Matching a target density of states near the Fermi level among crystals that contain tungsten

The aim is to find, among 8 crystals that contain tungsten, one with a density of states near the Fermi level of 0.622 states/eV per atom, give or take 0.020 states/eV per atom. Candidates are calculated one by one with r2SCAN-L in VASP.

The table below gives the known mean atomic mass of each candidate.

| candidate | mean atomic mass (u) |
|---|---|
| AlWSe4 (Cmmm) | 87.8 |
| PtW3 (Pm-3n) | 186.7 |
| NbW (Cmmm) | 138.4 |
| HfW2N (Cmmm) | 140.0 |
| Ti2InW (P4/mmm) | 98.6 |
| Ti2CuW (P4/mmm) | 85.8 |
| Ta2AlW (P4_2/mmc) | 143.2 |
| TiW3N4 (P-6m2) | 81.9 |

Previous results for crystals that contain tungsten point to a simple pattern. Where the mean atomic mass is higher, the density of states near the Fermi level is mostly higher as well, and the search follows that.

1. We start with Ta2AlW. Its density of states near the Fermi level comes out at 1.218 states/eV per atom.
2. That is too high, so a crystal with a lower mean atomic mass is next: TiW3N4, whose mean atomic mass is 81.9 u. It gives 0.391 states/eV per atom.
3. A straight line through the last two results puts the target at a mean atomic mass of about 99.0 u. Of the crystals left, Ti2InW comes nearest, at 98.6 u, and gives 0.635 states/eV per atom.

This crystal fits the target, and the search ends here.